**Matching a wanted substitution energy within point defects in crystals that contain nitrogen**

The aim is to find, among 10 point defects in crystals that contain nitrogen, a crystal with a substitution energy of 4.69 eV, accepted within 0.20 eV. Each candidate is calculated separately with SevenNet-l3i5, using SevenNet.

The following table gives the change in volume per atom of the candidates, as obtained in earlier calculations.

\begin{tabular}{lrrr}
\hline
candidate & crystal structure & defect & change in volume (\%) \\
\hline
AlBN2 & Pmc2\_1 & Si-doped, cell of 64 atoms & 1.338 \\
Zr2NbCN2 & Imm2 & O-doped, cell of 30 atoms & 0.118 \\
Si3Ge3N8 & P-6 & Sb-doped, cell of 28 atoms & 4.191 \\
GaAlN2 & Cm & Ge-doped, cell of 32 atoms & 0.520 \\
Zr3CN & R3c & O-doped, cell of 30 atoms & -0.749 \\
In2AsN & P3m1 & C-doped, cell of 36 atoms & -0.222 \\
MgCN2 & R-3m & Ge-doped, cell of 64 atoms & 3.461 \\
Ti3Nb2N5 & C2/m & O-doped, cell of 30 atoms & 0.457 \\
ZrHfN2 & P4/mmm & O-doped, +1\% biaxial strain in the (001) plane, cell of 32 atoms & 0.014 \\
ScN & P6\_3/mmc & C-doped, cell of 32 atoms & 0.847 \\
\hline
\end{tabular}

Previous results for point defects in crystals that contain nitrogen point to a common trend, in which candidates with a larger change in volume per atom mostly have a higher substitution energy. This trend is used to pick the next candidate. The first candidate is O-doped Zr3CN, with a calculated substitution energy of -3.08 eV. Because the value is too low, the search turns to Ge-doped MgCN2, which has a larger change in volume per atom (3.461 %). The calculation gives 4.64 eV. That meets the target of 4.69 eV within the tolerance, and the search stops after two runs.